### Films that contain germanium: locating a crystal by its work function

Target: work function equal to 3.5 eV within 0.1 eV, among 11 films that contain germanium. Method PBE, code GPAW 26.7.0, one candidate per run.

The mean nearest-neighbour distance of each candidate is known from earlier calculations:

| candidate | crystal structure | film | mean nearest-neighbour distance (Å) |
|---|---|---|---|
| NiRuSiGe(001) | P2_1/m | 6.5 Å | 2.336 |
| MoGe2(110) | I4/mmm | 9.4 Å | 2.614 |
| CoPtSiGe(100) | P2_1 | 4.8 Å | 2.385 |
| Ga9Ge2Sn(010) | – | 8 Å, Ge at the surface | 2.625 |
| WSiGe(010) | Cmmm | 4.0 Å | 2.573 |
| NiIrRu2Ge2(001) | P-4m2 | 12.5 Å | 2.524 |
| Hf3Ge2(100) | P4/mbm | 3.6 Å | 2.773 |
| Fe2SiGe(001) | P2_1 | 9.2 Å | 2.332 |
| YAlGe(100) | Cmcm | 6.1 Å | 2.782 |
| NiPd2IrGe2(001) | P-4m2 | 12.9 Å | 2.497 |
| SrGe2(11-20) | CdI2 type | 10.5 Å | 2.793 |

In films that contain germanium, the mean nearest-neighbour distance and work function have mostly moved in opposite directions in earlier results: a larger mean nearest-neighbour distance, a smaller work function. That is used to pick the next candidate.

Starting with NiIrRu2Ge2(001), the work function comes out as 4.6 eV. That is above target. Next is SrGe2(11-20), with a larger mean nearest-neighbour distance of 2.793 Å. Result: 3.6 eV. This crystal meets the target within the tolerance. Total: two runs.